For 10 crystals of space group R3, the band gap is computed candidate by candidate with PBEsol in VASP until one reaches 0.675 eV within 0.100 eV. The candidates and their known mean atomic mass:

| candidate | mean atomic mass (u) |
|---|---|
| ScGa2InSe6 | 77.3 |
| ScAl2Ga5O12 | 32.0 |
| Si7C | 26.1 |
| LaRuBi2O6 | 75.4 |
| YAl2InO6 | 35.4 |
| ZrZn2GeO6 | 39.1 |
| LaScIn2O6 | 51.0 |
| Pd4Sb4Te3Se | 114.5 |
| InAg4Bi | 125.9 |
| InFeBi2O6 | 68.5 |

The selection is guided by earlier results for crystals of space group R3: in these, the band gap mostly falls as the mean atomic mass rises.

The first calculation, for InAg4Bi, yields 0.000 eV. The value falls short of the target. Pd4Sb4Te3Se, whose mean atomic mass is lower at 114.5 u, is calculated next. It gives 0.000 eV. The result is too low. Next is a crystal with a lower mean atomic mass: LaRuBi2O6, with 75.4 u. It gives 0.000 eV. The last value lies below the target. Moving to a lower mean atomic mass, InFeBi2O6 (68.5 u) is calculated, and 0.735 eV is obtained. This crystal is therefore identified as the one sought, and no further candidates are examined.